# A search over films that contain strontium for a given ionisation energy

We want to find, among 14 films that contain strontium, one with an ionisation energy of 7.150 eV, give or take 0.100 eV. I calculate the ionisation energy with HSE06 in VASP for one candidate after the other. From earlier calculations, the band gap of each candidate is already known. Here they are:

| candidate | crystal structure | film | band gap (eV) |
|---|---|---|---|
| SrN6(010) | Fddd | 11.5 Å | 4.8 |
| SrS3(100) | Aea2 | 6.7 Å | 2.3 |
| Sr2ZnBiP(010) | P2_1/m | 8.9 Å | 1.3 |
| SrO2(100) | Cmcm | 12.9 Å | 3.9 |
| SrW2O6(010) | C2/m | 17.6 Å | 2.6 |
| SrZn2P2(11-20) | P-3m1 | 8.1 Å | 1.9 |
| Sr5TeSe4(001) | I4/m | 9.4 Å | 3.1 |
| SrZnAsF(100) | P4/nmm | 8.1 Å | 1.6 |
| SrAlGaS4(100) | P4/nbm | 11.0 Å | 4.0 |
| SrAgBiSe3(010) | P2_1/m | 10.4 Å | 2.2 |
| SrGeTeO6(11-20) | P312 | 7.6 Å | 3.5 |
| Sr2ScBiO6(11-20) | R-3 | 11.6 Å | 2.9 |
| SrMg2As2(10-11) | P-3m1 | 16.9 Å | 2.0 |
| Ba2SrS3(100) | Immm | 11.0 Å | 2.7 |

The choice was guided by earlier results for films that contain strontium, where those with a larger band gap mostly had a higher ionisation energy.

1. The first candidate was SrZnAsF(100), with an ionisation energy of 3.952 eV.
2. Too low, so the search moved to a larger band gap. The next candidate, SrAlGaS4(100) with 4.0 eV, gave 7.128 eV.

Since that is close enough to 7.150 eV, this crystal is the one the search was meant to find, and the search ends after two runs.